**Searching bismuth-doped crystals for a chosen maximum gap near the Fermi level**

Using r2SCAN in the unnamed code, we calculate the maximum gap near the Fermi level of 13 bismuth-doped crystals one at a time until one reaches 1.12 eV, within 0.05 eV.

The distance to the site's neighbours of every candidate is already known from earlier calculations and is collected below.

```
candidate      crystal structure                             defect  mean distance to neighbours (Å)
Mg2Ge               antifluorite         Bi-doped, cell of 48 atoms                            2.911
Ca3GeO                      Imma         Bi-doped, cell of 30 atoms                            3.409
Mg2Si2AsP3                    C2         Bi-doped, cell of 64 atoms                            2.695
SiGe                 zinc blende         Bi-doped, cell of 32 atoms                            2.656
Hf2TiSe4S2                     –  Bi-doped, sheet, cell of 27 atoms                            3.072
Ba2SnO4                   I4/mmm         Bi-doped, cell of 35 atoms                            2.203
MgO2                        Pa-3         Bi-doped, cell of 48 atoms                            2.344
TaNO                        C2/m         Bi-doped, cell of 48 atoms                            2.193
Mg2ZnCd2HgTe6                 C2         Bi-doped, cell of 36 atoms                            3.049
Ga2Se3                        Cc         Bi-doped, cell of 50 atoms                            2.705
CdGeP2                     I-42d         Bi-doped, cell of 40 atoms                            2.669
Zr3TiO8                    P-43m         Bi-doped, cell of 48 atoms                            2.098
IrSnSe                    P2_1/c         Bi-doped, cell of 36 atoms                            2.725
```

Within bismuth-doped crystals, earlier results link a larger distance to the site's neighbours to a smaller maximum gap near the Fermi level in most cases, which offers a guide for the search. For Bi-doped Mg2Si2AsP3, the first candidate, the calculated maximum gap near the Fermi level is 1.41 eV. This is too high, so a crystal with a larger distance to the site's neighbours is chosen next: Bi-doped Mg2Ge, with a distance to the site's neighbours of 2.911 Å. It gives 0.38 eV. A linear estimate from the last two results suggests a distance to the site's neighbours near 2.756 Å. The closest remaining candidate is Bi-doped IrSnSe, with 2.725 Å, which yields 0.44 eV. That falls short of the target, which points to a smaller distance to the site's neighbours. The next candidate is Bi-doped Ga2Se3 (2.705 Å), and it yields 1.09 eV. This crystal is therefore the one being looked for, and the search stops.